Goal: a substitution energy of 2.1 eV (tolerance 0.1 eV) among 11 chlorine-doped crystals. Method: SevenNet-l3i5 in SevenNet, one candidate per run.

The table below gives the distance to the site's neighbours of each candidate, taken from earlier calculations.

| candidate | crystal structure | defect | mean distance to neighbours (Å) |
|---|---|---|---|
| MgZnS2 | P-4m2 | Cl-doped, +1.5% biaxial strain in the (001) plane, cell of 32 atoms | 2.6234 |
| Pb4Se3S | P4/mmm | Cl-doped, cell of 32 atoms | 3.2011 |
| ReO3 | ReO3 type | Cl-doped, cell of 32 atoms | 2.3028 |
| SrCaRu2O6 | Amm2 | Cl-doped, cell of 30 atoms | 2.2203 |
| Ta3Nb3B4C2 | P-3m1 | Cl-doped, cell of 36 atoms | 2.5198 |
| Cd2HgSe3 | I-4m2 | Cl-doped, cell of 30 atoms | 2.8477 |
| AlAgO2 | P6_3/mmc | Cl-doped, cell of 32 atoms | 2.3393 |
| PtIrO4 | Cmmm | Cl-doped, cell of 24 atoms | 2.1867 |
| Cd2SeS | P3m1 | Cl-doped, cell of 36 atoms | 2.8405 |
| Pb2TeS | R-3m | Cl-doped, cell of 28 atoms | 3.2071 |
| GdTaO4 | C2/c | Cl-doped, cell of 24 atoms | 2.4952 |

For chlorine-doped crystals, earlier results show that a larger distance to the site's neighbours mostly goes with a lower substitution energy, and I choose the next candidate on that basis. My first calculation was for Cl-doped Pb2TeS. It gave −0.7 eV. Since the value falls short of the target, I took Cl-doped MgZnS2, whose distance to the site's neighbours is smaller at 2.6234 Å. The result was 0.1 eV. The result is below the target. Next came Cl-doped SrCaRu2O6, with a smaller distance to the site's neighbours of 2.2203 Å, which gave 2.1 eV. With this result inside the tolerance, I have found the crystal, after three runs.